The aim is to find, among 11 crystals that contain ruthenium, a crystal whose density of states near the Fermi level comes to 0.24 states/eV per atom within 0.03 states/eV per atom. The density of states near the Fermi level of one candidate at a time is calculated with rSCAN in VASP. The calculations start from crystal structures that had previously been relaxed with r2SCAN. The known mean atomic masses of the candidates are given in the table that follows.

| candidate | structure | mean atomic mass (u) |
|---|---|---|
| Ir5Ru | C2/m | 177.0 |
| NiRu2 | Immm | 86.9 |
| Al3CuRu2 | Cmmm | 57.8 |
| Sr2ZrRuO6 | P4/mmm | 46.4 |
| Ti4Co4NiRu | P4/mmm | 58.7 |
| RhRu7 | Amm2 | 101.3 |
| RuO2 | rutile | 44.4 |
| ZrRuAs | P-62m | 89.1 |
| SrRuO3 | cubic perovskite | 47.3 |
| Ru2Mo2As3C | P3m1 | 78.9 |
| LuRu3B2 | P6/mmm | 83.3 |

The choice of candidates followed a trend seen in earlier results for crystals that contain ruthenium, where a higher mean atomic mass mostly comes with a higher density of states near the Fermi level.

The search begins with Sr2ZrRuO6, and the calculation gives 0.20 states/eV per atom.

Since the value lies below the target, the search moves to a higher mean atomic mass and takes SrRuO3 (47.3 u), which yields 0.24 states/eV per atom.

This crystal is therefore the one the search was looking for, found after two runs.